Problem: which of 11 crystals of space group Pm that contain nitrogen has an electronic permittivity of 4.37, to within 0.07? We calculate the electronic permittivity with r2SCAN in the unnamed code, one candidate at a time. Before the calculations, all structures were relaxed with a different method, PBE. The table below lists the band gap for each candidate, taken from earlier calculations.

```
candidate,band gap (eV)
Si2GeN4,4.01
Hf5GeN8,1.59
ScAlGaInN4,2.30
Ge5SnN8,1.72
SiGe5N8,2.71
ScGa2InN4,1.80
ZrSi4GeN8,3.14
Si5GeN8,4.45
ZnAl6SiN8,3.92
ScAl2InN4,2.54
HfGe5N8,1.95
```

Previous results for crystals of space group Pm that contain nitrogen indicate that the electronic permittivity is mostly lower when the band gap is larger. That helps us choose among the candidates.

Our first candidate, Ge5SnN8, gives 5.19.

The value exceeds the target, so ZrSi4GeN8, with a larger band gap of 3.14 eV, comes next and gives 4.78.

The value exceeds the target. Next is ZnAl6SiN8, with a larger band gap, namely 3.92 eV. The calculation gives 4.42.

So this is the crystal we were looking for.